### Crystals that contain zirconium: selection by refractive index

Which of 9 crystals that contain zirconium has a refractive index of 3.151 within 0.040? Candidates calculated in turn with LDA using the unnamed plane-wave code.

Candidates with their minimum direct gap, as calculated before:

| candidate | minimum direct gap (eV) |
|---|---|
| ZrTiO4 (I-4m2) | 2.6 |
| CaZrF6 (Fm-3m) | 7.1 |
| ZrPCl (P3m1) | 1.8 |
| BaZrO3 (cubic perovskite) | 3.3 |
| ZrO2 (I4_1/amd) | 4.1 |
| Zr2SN2 (P6_3/mmc) | 1.6 |
| ZrO2 (P4_2/nmc) | 4.1 |
| ZrHfO4 (P4/mmm) | 3.3 |
| ZrSi5N8 (I-4) | 3.4 |

Guide for the search: in earlier results for crystals that contain zirconium, refractive index mostly falls as minimum direct gap rises, a larger minimum direct gap going with a lower refractive index.

First candidate: CaZrF6. Refractive index: 1.421.

Below target, so smaller minimum direct gap next: Zr2SN2, minimum direct gap 1.6 eV, gives 3.133.

Accepted as the crystal looked for. Total: two runs.